Mean nearest-neighbour distance of Zn2SiGeN4 (Pc) as a function of biaxial strain in the (001) plane

Problem: find the biaxial strain in the (001) plane for which the mean nearest-neighbour distance of Zn2SiGeN4 (Pc) equals 1.8188 Å within a tolerance of 0.0010 Å. Calculations use PBEsol in VASP. Consider only -2, -1, 0, +1 and +2 %, since runs at any other setting are not possible here.

The first run, at 0 %, gives 1.8315 Å.

With the value too high, the next setting is chosen on the side indicated by the fact that stretching a crystal usually moves its atoms apart. This is -2 %, and the result is 1.8195 Å.

This lies within the tolerance, and the search ends.